Target: a band gap of 1.709 eV for Al2Ga3InN6 (Cm), within 0.006 eV. Setting varied: biaxial strain in the (001) plane. Method: LDA in GPAW 26.7.0. Keep in mind that the geometries come from an earlier relaxation with r2SCAN. Keep in mind that the calculations are available at -1, 0, +1 and +2 % and at no other settings.

The first run, at 0 %, gives 1.727 eV. Since the value is too high and one run says nothing about direction, we add a run at +1 %, which yields 1.697 eV. The search ends without a match. Settings 0 % and +1 % are adjacent and bracket the target of 1.709 eV, yet both miss the tolerance. Of the two, +1 % comes closest with 1.697 eV. Interpolating linearly between them puts the target at roughly +0.6 %.